Exercise: the strain along [001] under uniaxial stress that gives YNbCoAu (Amm2) a chosen transverse strain

Exercise: at which strain along [001] under uniaxial stress does the transverse strain of YNbCoAu (Amm2) reach −0.301 %, within 0.060 %? Calculations with SevenNet-l3i5 in SevenNet answer this. Runs are possible only at -1.5, -0.75, +0.75 and +1.5 %.

The first run, at −0.75 %, gives 0.291 %.

Because a crystal that is stretched in one direction usually shrinks across it, a result that is too high calls for +1.5 % next. It gives −0.577 %.

A straight line through the last two runs reaches the target at about +0.78 %. The nearest available setting is +0.75 %, which gives −0.291 %.

Close enough to −0.301 %, within the tolerance. Done.